At what biaxial strain in the plane normal to [001] does the energy above the undeformed crystal of SrTiO3 (cubic perovskite) reach 9 meV/atom, within 1 meV/atom? Calculations with PBEsol in the unnamed code answer this. Runs are possible only at +0.6, +1.2, +1.8 and +3 %.

The first run, at +3 %, gives 24 meV/atom. The result is too high, and the energy rises as the crystal is deformed further. So +1.8 % is the next setting. It yields 9 meV/atom. Close enough to the target of 9 meV/atom. The search ends after two runs.